Searching films with (11-20) faces that contain oxygen for a target ionisation energy

Using PBEsol in SIESTA, candidates from 9 films with (11-20) faces that contain oxygen are calculated one after the other until one has an ionisation energy within 0.06 eV of 5.74 eV. The table below collects the mean nearest-neighbour distance of each candidate, known from previous calculations.

```
candidate        crystal structure    film  mean nearest-neighbour distance (Å)
LiAlO2(11-20)                 R-3m   8.4 Å                                 1.89
CaHfO2F2(11-20)                R3m   7.4 Å                                 2.07
TaAgO3(11-20)                 R-3c   5.5 Å                                 1.95
ZnCdO2(11-20)                  R3m   6.7 Å                                 1.97
InCuO2(11-20)                 P3m1   3.5 Å                                 1.96
La2O3(11-20)                 P-3m1   9.8 Å                                 2.33
Al2O3(11-20)                   R-3   4.8 Å                                 1.79
RbBrO3(11-20)                  R3m  12.3 Å                                 1.95
LiInO2(11-20)                 R-3m   7.9 Å                                 2.05
```

Among films with (11-20) faces that contain oxygen, a larger mean nearest-neighbour distance has mostly gone with a lower ionisation energy in earlier results, so the choice is made with that in mind.

For LiInO2(11-20), the first candidate, the calculated ionisation energy is 5.23 eV.

Since this falls short, a candidate with a smaller mean nearest-neighbour distance is chosen: ZnCdO2(11-20) (1.97 Å), which returns 5.73 eV.

Close enough to 5.74 eV. This crystal is the one, found after two runs.